Selecting from crystals of three elements by transverse speed of sound

Among 11 crystals of three elements, we look for one with a transverse speed of sound of 2.903 km/s within 0.060 km/s. MACE-MPA-0 calculations in MACE handle one candidate after the other.

From earlier calculations, the mean nearest-neighbour distance of every candidate is known:

| candidate | mean nearest-neighbour distance (Å) |
|---|---|
| VNiAs2 (Pmn2_1) | 2.4141 |
| SiSnC2 (P-4m2) | 1.9973 |
| Fe2NiPt (P2/m) | 2.6067 |
| In4PN3 (P-43m) | 2.2440 |
| AlGa2As3 (I-4m2) | 2.4789 |
| Nb3RuO8 (Immm) | 2.0237 |
| In4As3P (R3m) | 2.6415 |
| Hf3NbN4 (P4/mmm) | 2.2160 |
| Nb3AlCo8 (C2/m) | 2.4821 |
| HfSiO4 (Cmmm) | 1.8483 |
| SrCaO2 (P-3m1) | 2.5090 |

The search draws on a trend from earlier results: crystals of three elements with a larger mean nearest-neighbour distance mostly have a lower transverse speed of sound.

We start with AlGa2As3, whose transverse speed of sound comes out as 2.718 km/s. To raise the value, the next candidate is VNiAs2, with a smaller mean nearest-neighbour distance of 2.4141 Å. It gives 2.874 km/s. This crystal reaches the target of 2.903 km/s within the tolerance, and the search stops.